# Finding the strain along [001] under uniaxial stress that gives BN (Fmm2) the wanted minimum optical phonon frequency

We seek the strain along [001] under uniaxial stress at which BN (Fmm2) attains a minimum optical phonon frequency of 736 cm⁻¹ to within 1 cm⁻¹, determining it through rev-vdW-DF2 calculations in VASP. Because runs can be performed only at -3, -2, -1 and 0 %, the discussion that follows is confined to these settings.

At 0 %, the initial calculation yields 744 cm⁻¹.

A value that is too high at the very end of the range leaves only the settings on one side to be tried, and the search accordingly moved to −2 %, where the result was 739 cm⁻¹.

Drawing a straight line through the last two points suggests roughly −3.2 %, so the run is made at the nearest setting, −3 %, which yields 736 cm⁻¹.

As this result falls within the tolerance around the target of 736 cm⁻¹, the search stopped at this point.